Worked example: searching sheets that contain oxygen for a target ionisation energy

Here is a search problem. Which of these 12 sheets that contain oxygen has an ionisation energy of 6.113 eV to within 0.200 eV? We answer it with the unnamed plane-wave code at the rVV10 level, one candidate after another. We start from the mean nearest-neighbour distance of the candidates, which earlier calculations provide:

```json
[
  {"candidate": "Sn2O3", "form": "2 layers", "mean nearest-neighbour distance (Å)": 2.113},
  {"candidate": "AgNO2", "form": "single layer", "mean nearest-neighbour distance (Å)": 1.484},
  {"candidate": "TiGeO3", "form": "2 layers", "mean nearest-neighbour distance (Å)": 1.929},
  {"candidate": "SnPbO2", "form": "2 layers", "mean nearest-neighbour distance (Å)": 2.267},
  {"candidate": "CrClO", "form": "single layer", "mean nearest-neighbour distance (Å)": 2.111},
  {"candidate": "VMoO5", "form": "single layer", "mean nearest-neighbour distance (Å)": 1.729},
  {"candidate": "PbSeO3", "form": "3 layers", "mean nearest-neighbour distance (Å)": 1.880},
  {"candidate": "WMoO6", "form": "2 layers", "mean nearest-neighbour distance (Å)": 1.791},
  {"candidate": "Tl2O", "form": "single layer", "mean nearest-neighbour distance (Å)": 2.576},
  {"candidate": "ZnWO4", "form": "2 layers", "mean nearest-neighbour distance (Å)": 1.868},
  {"candidate": "MgMn2O8", "form": "2 layers", "mean nearest-neighbour distance (Å)": 1.653},
  {"candidate": "HfW2O8", "form": "3 layers", "mean nearest-neighbour distance (Å)": 1.813}
]
```

This trend holds for sheets that contain oxygen in earlier results: a larger mean nearest-neighbour distance mostly comes with a lower ionisation energy. It helps us decide which candidate to try.

1. As a first try we take AgNO2. The calculated ionisation energy is 6.504 eV.
2. Since the result exceeds the target, the next candidate has a larger mean nearest-neighbour distance. This is MgMn2O8 (1.653 Å), which gives 8.483 eV.
3. This time the rule of thumb failed: MgMn2O8 took us further from the target. The mean nearest-neighbour distance alone does not decide the outcome. Since the result exceeds the target, the next candidate has a larger mean nearest-neighbour distance. This is CrClO (2.111 Å), which gives 5.904 eV.
4. This is too low, so a crystal with a smaller mean nearest-neighbour distance is chosen next: PbSeO3, with a mean nearest-neighbour distance of 1.880 Å. It gives 5.993 eV.

That matches the target of 6.113 eV, so the search ends with this crystal.